Adjusting biaxial strain in the (010) plane to reach a target density in WMoSe4 (Pmmn)

Target for this search: a density of 8.26 g/cm³ for WMoSe4 (Pmmn), within 0.01 g/cm³, set by choosing the biaxial strain in the (010) plane. The runs are done with PBE+D3(BJ) in VASP 6.6.1. At present, the calculations can be carried out at -0.5, 0, +0.5 and +1 % only.

The first run, at 0 %, gives 8.32 g/cm³. So far the result is too high. It is known that stretching a crystal usually lowers its density. Following this, the search moves to +0.5 % and obtains 8.25 g/cm³. With 8.25 g/cm³ at +0.5 %, the target of 8.26 g/cm³ is met after two runs.